# Selecting one of the crystals of space group P6_3mc by its elastic constant C12

With PBE in VASP, 8 crystals of space group P6_3mc are calculated one at a time until an elastic constant C12 within 3.00 GPa of 102.07 GPa is found. For each candidate, the volume per atom is already available from previous calculations, as follows.

```
candidate  volume per atom (Å³)
CdO                       17.12
SrIn2SbP                  31.02
CaIn2SbP                  29.21
BaIn2SbP                  33.06
WSiC2                     11.79
Ga2InSb3                  32.20
SiGe                      21.93
MgCd2S3                   25.07
```

For crystals of space group P6_3mc, previous results show that the elastic constant C12 is mostly lower where the volume per atom is larger. The next candidate is chosen with this in mind.

The first candidate is Ga2InSb3, and its elastic constant C12 comes out at 27.72 GPa. Below target. Next: CdO, smaller volume per atom (17.12 Å³). Result: 86.00 GPa. On a linear estimate the target corresponds to a volume per atom of about 12.96 Å³. Among those left, WSiC2 lies closest with 11.79 Å³. Its result is 133.14 GPa. After three runs, the search was stopped. The selection rule, applied to the data collected, places the required volume per atom between 11.79 Å³ and 17.12 Å³. No untried candidate lies within these bounds. Nearest result: CdO, with 86.00 GPa.